Using r2SCAN in VASP 6.6.1, we calculate the change in volume per atom of 15 indium-doped crystals one by one until we find a value within 0.1 % of 2.5 %. For each candidate we already have the distance to the site's neighbours from previous calculations, as listed here:

| candidate | crystal structure | defect | mean distance to neighbours (Å) |
|---|---|---|---|
| MgZnSe2 | R-3m | In-doped, cell of 28 atoms | 2.77 |
| LiAuSn2 | P-3m1 | In-doped, cell of 36 atoms | 3.01 |
| BaPtSb | P-6m2 | In-doped, cell of 24 atoms | 2.66 |
| ZnSnO3 | R3c | In-doped, cell of 40 atoms | 2.10 |
| Hf2SnC | P6_3/mmc | In-doped, cell of 32 atoms | 3.20 |
| ZnHgTeSe | R3m | In-doped, cell of 28 atoms | 2.70 |
| Si5C3 | P-43m | In-doped, cell of 32 atoms | 2.37 |
| TiIrO4 | Cmmm | In-doped, cell of 24 atoms | 2.12 |
| SrAlSi | P-6m2 | In-doped, cell of 24 atoms | 2.56 |
| MgCdHgS3 | P3m1 | In-doped, cell of 24 atoms | 2.50 |
| Li2Mg2BiAs | P-4m2 | In-doped, cell of 24 atoms | 3.11 |
| MgAg | CsCl type | In-doped, cell of 32 atoms | 2.90 |
| SrHfSb2Te2 | P4mm | In-doped, cell of 24 atoms | 3.06 |
| BAs | zinc blende | In-doped, cell of 54 atoms | 2.40 |
| GeSiC2 | P-4m2 | In-doped, cell of 32 atoms | 2.15 |

For indium-doped crystals, previous results indicate that the change in volume per atom mostly falls as the distance to the site's neighbours rises: a larger distance to the site's neighbours tends to mean a smaller change in volume per atom. The choice of candidate follows this trend. The calculation for In-doped Si5C3, our first candidate, returns 1.6 %. Too low. We move to a crystal with a smaller distance to the site's neighbours, namely In-doped ZnSnO3 (2.10 Å), which gives 2.5 %. This is close enough to the target, and the search among the candidates ends here after two runs.